Screening crystals that contain hafnium for a specified mean nearest-neighbour distance

Among 9 crystals that contain hafnium, we seek a mean nearest-neighbour distance of 2.0659 Å, within 0.0100 Å. Each trial is one MACE-MPA-0 calculation in MACE 0.3.16. The candidates, with their known mean atomic mass:

| candidate | structure | mean atomic mass (u) |
|---|---|---|
| ZrHfGe2O6 | Pmm2 | 51.1 |
| MgSc2HfO6 | R3 | 38.9 |
| HfTi2Ta2N5 | R3m | 70.6 |
| HfTa2NbGa2Co6 | P3m1 | 93.9 |
| ZrHfTiN3 | C2/c | 59.9 |
| HfZnO3 | R-3c | 58.4 |
| Sr3HfTi2O9 | Cmmm | 45.4 |
| Hf2C | rutile | 123.0 |
| ZrHfC2 | R-3m | 73.4 |

Earlier results for crystals that contain hafnium show mean atomic mass and mean nearest-neighbour distance mostly rising together: a higher mean atomic mass, a larger mean nearest-neighbour distance. The next candidate is chosen accordingly.

1. The first candidate is HfTi2Ta2N5, with a mean nearest-neighbour distance of 2.1725 Å.
2. Too high, so the next pick has a lower mean atomic mass: ZrHfGe2O6, 51.1 u, giving 2.0747 Å.

The search ends here: this crystal is the one sought, after two runs.